Using PBE in GPAW 26.7.0, candidates from 11 crystals of space group Cm are calculated one after the other until one has an effective electron mass within 0.02 mₑ of 0.09 mₑ.

Previous calculations give these band gaps for the candidates.

```
candidate	band gap (eV)
Al2Ga3InN6	1.69
Ca2Mg4Bi3P	0.50
Si5Ge6Sn	0.30
MgZnH3F	1.85
Ge5Te3SeS	0.60
Al3Ga3SbAs5	0.40
Si3Ge2	0.50
AlGa2SbAs2	0.35
Cs4Sb3P3	0.52
Na2Sb2TeS3	0.88
Si3Sn2C5	1.11
```

Within crystals of space group Cm, earlier results mostly pair a larger band gap with a larger effective electron mass. The selection follows this. Starting with Ge5Te3SeS, the result is 0.19 mₑ. The result lies above the target, so the search moves to a smaller band gap. AlGa2SbAs2, at 0.35 eV, gives 0.03 mₑ. A linear estimate from the last two results places the target near a band gap of 0.44 eV. The closest remaining candidate is Al3Ga3SbAs5 (0.40 eV), which gives 0.05 mₑ. Below target, so the next pick is Ca2Mg4Bi3P, whose band gap, 0.50 eV, is larger. Result: 0.08 mₑ. This is the crystal we were looking for, so the search stops here.